We want to know the pressure at which HfNbN2 (P-6m2) has a density of 11.763 g/cm³, to within 0.030 g/cm³. The runs below were done with PBEsol in GPAW 26.7.0. Results can be looked up for the settings 0, 5, 10 and 15 GPa, but not for any intermediate setting.

At 0 GPa, the first run gives 11.415 g/cm³. The value so far is too low. Since pressure raises the density, the next run moves to 10 GPa, which gives 11.766 g/cm³. Since this is within the tolerance, the search is complete.